Determination of the biaxial strain in the (001) plane that sets the mean nearest-neighbour distance of GaInP2 (P-4m2)

Question: at which biaxial strain in the (001) plane does the mean nearest-neighbour distance of GaInP2 (P-4m2) reach 2.431 Å, within 0.001 Å? Calculations with PBEsol in VASP are used to answer it. For this search, runs are limited to 0, +0.8, +1.6 and +2.4 %.

A first calculation at 0 % gives 2.417 Å. With the result too low, the search turns to the side indicated by physics: stretching a crystal usually moves its atoms apart. Accordingly, +0.8 % is run next and returns 2.424 Å.

A straight line through the two latest results gives about +1.60 %. The nearest setting that can be used is +1.6 %. It gives 2.431 Å. With this result inside the tolerance of the target, the search is complete.

The table below lists all runs described above in the order in which they were carried out.

```
strain (%)  mean nearest-neighbour distance (Å)
0                                         2.417
0.8                                       2.424
1.6                                       2.431
```